The goal is to find, among 9 fluorine-doped crystals that contain carbon, a crystal whose change in volume per atom is 1.47 % to within 0.05 %. The change in volume per atom was computed with PET-MAD-S 1.6 in UPET 0.3.1, candidate by candidate. For each candidate, the distance to the site's neighbours is already available from earlier calculations:

| candidate | crystal structure | defect | mean distance to neighbours (Å) |
|---|---|---|---|
| Hf3TiC2N2 | P4mm | F-doped, cell of 32 atoms | 2.445 |
| Hf2HC | R-3m | F-doped, cell of 28 atoms | 2.405 |
| Ti6CN5 | C2/m | F-doped, cell of 24 atoms | 2.301 |
| HfTi3CN3 | P4/mmm | F-doped, cell of 32 atoms | 2.395 |
| Si7C | P-43m | F-doped, cell of 32 atoms | 2.768 |
| TaNb2CN2 | P3m1 | F-doped, cell of 24 atoms | 2.325 |
| NbMo2CN2 | P3m1 | F-doped, cell of 24 atoms | 2.329 |
| Ti2C | R-3m | F-doped, cell of 36 atoms | 2.220 |
| HfTaC2 | R-3m | F-doped, cell of 28 atoms | 2.474 |

Earlier results for fluorine-doped crystals that contain carbon show that a larger distance to the site's neighbours mostly goes with a larger change in volume per atom, so that's a useful guide for picking the next candidate.

F-doped Hf2HC comes first, at 1.00 %. That's below the target. Next is F-doped HfTaC2, whose distance to the site's neighbours is larger at 2.474 Å, and it gives 1.47 %. This crystal fits 1.47 %, which means the search is over after two runs.